The task is to find the biaxial strain in the (001) plane at which LaYSc2O6 (Cm) has an effective electron mass of 1.39 mₑ, to within 0.01 mₑ. The calculations use LDA in Quantum ESPRESSO 7.5. Only the settings -1, 0, +1 and +2 % are available for runs.

Starting at +2 % gives 1.43 mₑ. The first result, taken at an end of the range, was too high. This leaves only one direction open. Running with +1 % gives 1.39 mₑ. This meets the target of 1.39 mₑ within the tolerance, and the search stops.